I had 12 films that contain magnesium and wanted one with a surface energy of 2.2 J/m², give or take 0.1 J/m². Using MACE-MPA-0+D3(BJ) in MACE 0.3.16, I calculated the surface energy for one candidate after another.

For each candidate, the mean nearest-neighbour distance is known from earlier calculations. Here are the values.

\begin{tabular}{lrrr}
\hline
candidate & crystal structure & film & mean nearest-neighbour distance (Å) \\
\hline
MgSnO2(100) & P4/nmm & 4.7 Å & 2.02 \\
CaMgO2(10-10) & R-3m & 4.6 Å & 2.06 \\
YbMg2Sb2(0001) & P-3m1 & 22.2 Å & 2.88 \\
MgZnO2(010) & C2/m & 6.0 Å & 2.02 \\
MgZnCdTe3(10-10) & P6\_3mc & 3.9 Å & 2.69 \\
MgZnTe2(11-20) & R3m & 4.4 Å & 2.63 \\
MgHf2O5(010) & Cmcm & 10.3 Å & 1.99 \\
Mg4ZnO5(110) & I4/mmm & 8.5 Å & 2.10 \\
MgPbO3(11-20) & R3c & 5.4 Å & 2.07 \\
MgTiN2(001) & Pnma & 7.1 Å & 1.94 \\
MgSiSb2(010) & Pna2\_1 & 4.5 Å & 2.62 \\
MgZnPI(11-20) & P3m1 & 4.3 Å & 2.38 \\
\hline
\end{tabular}

Earlier results for films that contain magnesium show that those with a larger mean nearest-neighbour distance mostly have a lower surface energy, and I used this to guide my choice.

1. First up is MgSnO2(100), with a surface energy of 1.3 J/m².
2. The value is too low, so the next candidate has a smaller mean nearest-neighbour distance: MgTiN2(001), at 1.94 Å, giving 2.1 J/m².

This is the crystal I was looking for, and the search ends after two runs.